**Which value of the biaxial strain in the (0001) plane gives AlCoAg (P3m1) the wanted Fermi velocity**

We sought the biaxial strain in the (0001) plane at which the Fermi velocity of AlCoAg (P3m1) reaches 5.141 ×10⁵ m/s, within 0.020 ×10⁵ m/s. The Fermi velocity was calculated with r2SCAN in GPAW. Only 0, +0.8, +1.6 and +2.4 % are available as settings for the runs.

The first run, at 0 %, gives 5.279 ×10⁵ m/s.

The first run, at one end of the range of settings, gave a value above the target. All remaining settings lay on one side of it. We therefore ran +0.8 % next, which gave 5.141 ×10⁵ m/s.

This is within the tolerance, and the search ends.